Looking through crystals of space group Cm for a crystal of the right volume per atom

The task is to pick, from 16 crystals of space group Cm, a crystal whose volume per atom is 19.5 Å³, within 0.6 Å³. The volume per atom is computed with MACE-MPA-0 in MACE 0.3.16, one candidate after another. Here is the mean atomic mass of every candidate, which is already available.

| candidate | mean atomic mass (u) |
|---|---|
| Ta3Se3S | 115.97 |
| ZnCdSn2O6 | 51.12 |
| Li3AlGaInO6 | 27.36 |
| Ag2As2Te3S3 | 84.46 |
| MgZn4Cd3O8 | 46.94 |
| La5LuO9 | 67.57 |
| Sc4TiPN4 | 31.47 |
| Si5GeSn2C2 | 47.45 |
| Ta3SeS3 | 102.57 |
| AlGaInSbN2 | 60.22 |
| Si7Ge | 33.65 |
| AlGa5P6 | 46.79 |
| ScAlGa4N6 | 36.24 |
| Al6Sb3As2P | 59.00 |
| In4P3Cl3 | 65.86 |
| Si5Ge6Sn | 57.91 |

To choose the next candidate, it helps that for crystals of space group Cm a higher mean atomic mass has mostly gone with a larger volume per atom in earlier results.

Starting with Ta3SeS3, the calculated volume per atom is 18.1 Å³. That falls short, so the next candidate is Ta3Se3S, with a higher mean atomic mass of 115.97 u. Its result is 19.1 Å³. That is within tolerance, so this crystal is the answer to the search.